For Zn2CdO3 (R3) we seek the share of Zn replaced by Mg that brings its band gap to 2.758 eV, allowing a tolerance of 0.070 eV. The calculations are run with mBJ in VASP. It should be borne in mind that the atomic positions and cell shapes come from a prior relaxation with r2SCAN. We are restricted to the settings 0, 25, 50, 75 and 100 %, since runs are possible at these and at no others.

Starting at 75 %, the result is 3.090 eV. The value is above the target. One run alone does not show the direction to move in, so we try 25 % next and obtain 2.255 eV. From a linear estimate, about 55 % should hit the target. The closest available setting is 50 %, and its result is 2.789 eV. The value is now close enough to 2.758 eV, and no further runs are needed.